### Selecting by substitution energy from a set of rubidium-doped crystals

Calculations with PBEsol in the unnamed code, one candidate at a time, are used to find which of 9 rubidium-doped crystals has a substitution energy of 4.65 eV, within 0.20 eV. Earlier calculations give the distance to the site's neighbours of each candidate, listed in the table below.

| candidate | crystal structure | defect | mean distance to neighbours (Å) |
|---|---|---|---|
| BaTiO3 | R3m | Rb-doped, cell of 45 atoms | 2.862 |
| KCuH3 | I4/mcm | Rb-doped, cell of 40 atoms | 2.864 |
| BaO | NiAs type | Rb-doped, cell of 36 atoms | 2.887 |
| BaY2O4 | spinel | Rb-doped, cell of 56 atoms | 2.584 |
| BaAgBi | P6_3/mmc | Rb-doped, cell of 24 atoms | 3.700 |
| CsAgF3 | I4/mcm | Rb-doped, cell of 30 atoms | 3.084 |
| KBi2 | I4_1/amd | Rb-doped, +3.6% biaxial strain in the (001) plane, cell of 24 atoms | 4.025 |
| BaRuO3 | cubic perovskite | Rb-doped, cell of 35 atoms | 2.859 |
| KNaMg2F6 | P4/mmm | Rb-doped, cell of 40 atoms | 2.853 |

For rubidium-doped crystals, earlier results suggest that the substitution energy tends to be lower when the distance to the site's neighbours is larger. We let this guide the search. The first candidate is Rb-doped KBi2, and its substitution energy comes out as -0.04 eV. We are below the target, so we move to Rb-doped BaO, with a smaller distance to the site's neighbours of 2.887 Å. Its result is 3.61 eV. The value falls short, which points to a crystal with a smaller distance to the site's neighbours. For Rb-doped BaY2O4 (distance to the site's neighbours 2.584 Å) the calculation yields 4.58 eV. We have found the crystal we were looking for, which ends the search.